Searching crystals that contain silicon for a target band gap

Among 13 crystals that contain silicon, which one comes to a band gap of 1.8 eV, within 0.2 eV? To find out, HSE06@PBE calculations are run in GPAW, one crystal at a time. Structural relaxation was done first, with r2SCAN, and the calculations here were run on the resulting structures.

Below, the candidates are listed with their known mean atomic masses.

| candidate | structure | mean atomic mass (u) |
|---|---|---|
| Si5GeN8 | Cc | 23.22 |
| SiGeO4 | Pc | 27.45 |
| MgSiN2 | R-3m | 20.10 |
| Si3SnO8 | P2/m | 27.58 |
| HfSi3Ge2N8 | Pm | 37.15 |
| Si3N4 | P31c | 20.04 |
| SiGeSn2O8 | Cmm2 | 38.84 |
| Si5Ge | Pmma | 35.51 |
| SiGe2 | I4_1/amd | 57.78 |
| Na3SiH7 | P4/mbm | 9.46 |
| Zr3Si6Ge3N16 | P1 | 31.58 |
| Ca2SiO4 | Pnma | 24.61 |
| MgZnSi2As4 | I-4 | 55.69 |

To choose among the candidates, we use what earlier results show for crystals that contain silicon: a higher mean atomic mass mostly comes with a smaller band gap.

The first candidate is Na3SiH7, with a band gap of 3.3 eV. That is above the target, so the next candidate has a higher mean atomic mass: Si3N4, at 20.04 u. It gives 6.2 eV. The calculation for Si3N4 moved away from the target. The mean atomic mass does not decide everything, and the search continues from here. Since the value lies above the target, we take MgZnSi2As4, whose mean atomic mass is higher at 55.69 u. Its result is 1.8 eV. Since this lies within the tolerance, the search ends with this crystal.